The task is to pick, from 10 films with (110) faces that contain ruthenium, the one whose surface energy is 2.2 J/m² within 0.1 J/m². We work through the candidates one by one, using PBEsol in GPAW. Here is the mean nearest-neighbour distance for each candidate, as found in earlier calculations.

```
candidate	crystal structure	film	mean nearest-neighbour distance (Å)
IrRu(110)	P4/mmm	5.7 Å	2.6200
AlRu(110)	CsCl type	8.4 Å	2.5677
Al2CoRu(110)	P4/mmm	6.2 Å	2.4835
AlGaNiRu(110)	P4mm	6.3 Å	2.4927
RuGe(110)	CsCl type	17.0 Å	2.5541
HfRu(110)	CsCl type	11.3 Å	2.7246
Al4RuOs(110)	C2/m	8.8 Å	2.5404
Al2NiRu(110)	P4/mmm	10.5 Å	2.4917
AlGaIrRu(110)	P4mm	8.5 Å	2.5502
AlRu2Mo(110)	Heusler	6.4 Å	2.5593
```

When we look at earlier results for films with (110) faces that contain ruthenium, a larger mean nearest-neighbour distance tends to go with a higher surface energy. That gives us a sensible way to choose. The first candidate is IrRu(110), and its surface energy comes out as 3.6 J/m². We are above the target, so we go to Al2NiRu(110), whose mean nearest-neighbour distance of 2.4917 Å is smaller. This gives 2.2 J/m². This is within the tolerance of the target, so this crystal is the one we were looking for.